# Searching point defects in crystals that contain tungsten for a given change in volume per atom

Among 13 point defects in crystals that contain tungsten I want to find one with a change in volume per atom of −0.6 %, within 0.1 %. The change in volume per atom is computed with PBE+D3(BJ) in VASP for one candidate after another. The table below lists the distance to the site's neighbours of every candidate, taken from earlier calculations.

| candidate | crystal structure | defect | mean distance to neighbours (Å) |
|---|---|---|---|
| WMo2Se6 | Cm | S-doped, cell of 27 atoms | 2.4080 |
| Nb2W2Se7S | Pm | 14.3% Sb | 2.9407 |
| ZrPdWS6 | Cm | Bi-doped, cell of 27 atoms | 2.9586 |
| VW3Se4S4 | P-6m2 | 8.33% I | 2.7480 |
| NbWS4 | P-6m2 | 6.25% Sb | 2.9300 |
| NbWTe2Se2 | P3m1 | P-doped, cell of 24 atoms | 2.4245 |
| W3MoSe4S4 | P-6m2 | Cl-doped, cell of 36 atoms | 2.4797 |
| W3MoSeS7 | P3m1 | 4.76% Sb | 2.7590 |
| WMoSe4 | P-6m2 | P-doped, cell of 24 atoms | 2.4111 |
| NbWSeS3 | P3m1 | Zr-doped, cell of 24 atoms | 2.5736 |
| WTe2 | Pmn2_1 | 6.25% Sb | 2.8089 |
| W3MoSe3S5 | Cm | Bi-doped, cell of 24 atoms | 2.8658 |
| NbWSe3S | P3m1 | 16.7% Bi | 3.0106 |

I rely on a pattern seen earlier for point defects in crystals that contain tungsten: those with a larger distance to the site's neighbours mostly show a larger change in volume per atom.

Starting with P-doped NbWTe2Se2, I get −0.2 %. Too high, then. I move to S-doped WMo2Se6, whose distance to the site's neighbours is smaller at 2.4080 Å, and get −0.6 %. This is close enough to the target of −0.6 %, so I stop here with this crystal after two runs.